## Screening of crystals that contain niobium for formation energy

This memo describes a search among 16 crystals that contain niobium for one with a formation energy of -2.971 eV/atom, within 0.100 eV/atom. Candidates are calculated one by one with PBEsol in VASP 6.6.1.

The following table summarises the mean nearest-neighbour distance of the candidates, taken from earlier calculations.

```
candidate,mean nearest-neighbour distance (Å)
AgNbO3 (R3c),1.9928
TaNb3AsP3 (Cm),2.5266
Ti2NbAl12Mo (P4/mmm),2.6877
Ta3Nb3P2N4 (P1),2.2614
TaNb5 (P-3m1),2.8194
NbVMo2O8 (P2/m),1.9566
NbRuSi2 (I-4m2),2.5708
ZrNb4AlN6 (P3m1),2.1514
ZrNb2Pb3O9 (Cmmm),2.1845
Ti2NbN3 (Pmmn),2.1077
HfTiNb2O8 (Pmmm),2.0068
Lu3NbO7 (Pnma),2.0633
NbAl2Pt (I-4m2),2.6927
ScNbFe2Mo2 (Imm2),2.6048
TaNbC2 (C2/c),2.2176
Zr2HfNbO8 (Cm),2.0443
```

Within crystals that contain niobium, earlier results show a higher formation energy for most of those with a larger mean nearest-neighbour distance. This serves as a guide in choosing among the candidates.

The search begins with TaNb3AsP3. Its formation energy is calculated as -0.986 eV/atom.

With the result too high, a candidate with a smaller mean nearest-neighbour distance is selected, namely HfTiNb2O8 at 2.0068 Å. It yields -2.987 eV/atom.

This crystal matches the target of -2.971 eV/atom within the tolerance. The search ends after two runs.